We want to know at what share of S replaced by Se the lattice parameter c of CdZnS2 (P-4m2) comes to 5.917 Å, give or take 0.010 Å. To find out, we run PBEsol in VASP. The available settings are 0, 25, 50, 75 and 100 %. Nothing in between can be computed.

The first run, at 75 %, gives 5.853 Å. Since the value is too low and one run gives no direction, we try 25 % next, which gives 5.722 Å. A linear estimate from the last two runs points to about 99 %. We take 100 %, the closest available setting, and get 5.921 Å. The result lies within the tolerance, which completes the search.